For Na2Te (antifluorite), the pressure required to bring the minimum direct gap to 2.231 eV, within 0.030 eV, was established by a series of PBEsol calculations with VASP. Only the settings 0, 2, 4 and 6 GPa could be sampled in the calculations.

At 6 GPa, a value of 2.580 eV was obtained.

The first run sat at the edge of the available settings and exceeded the target. The search therefore moved inward to 2 GPa, where the result was 2.246 eV.

Agreement within the tolerance was thereby reached after two runs, and the search was ended.